At which biaxial strain in the (110) plane does the volume per atom of TaRuPb2O6 (P4/mmm) come to 13.02 Å³, within 0.03 Å³? I tried to answer this with r2SCAN calculations in VASP 6.6.1. I could only run the calculations at -2, -1, 0, +1 and +2 %, so the answer has to come from those settings.

I began with 0 %, which gives 12.97 Å³. So far the value was too low. It is well established that stretching a crystal usually gives it more volume, so the next setting to try was +1 %, and it gave 13.11 Å³. Here the search comes up empty. The results for 0 % and +1 %, two neighbouring settings, lie on either side of the target of 13.02 Å³, but both fall outside the tolerance. 0 % is the closer, giving 12.97 Å³, and a straight line between the two reaches the target near +0.4 %.